## Zr10Al3Sb3 (P-62m): finding the biaxial strain in the (0001) plane that gives the wanted mean nearest-neighbour distance

Goal: a mean nearest-neighbour distance of 2.8464 Å for Zr10Al3Sb3 (P-62m), within 0.0030 Å, by adjusting the biaxial strain in the (0001) plane. Calculations: SevenNet-l3i5, SevenNet. Runs are possible at -2.4, -1.2, 0, +1.2 and +2.4 % and at no other settings.

The first run, at 0 %, gives 2.8541 Å. The result so far is too high. Since stretching a crystal usually moves its atoms apart, I moved to -2.4 %, which gives 2.8276 Å. From a linear estimate over the last two runs, the target should be near -0.7 %. The nearest setting I can use is -1.2 %: 2.8405 Å. The two neighbouring settings -1.2 % and 0 % enclose the target of 2.8464 Å, but both results miss it by more than the tolerance. The best I have is -1.2 %, which gives 2.8405 Å. By linear interpolation, the target would sit at about -0.7 %.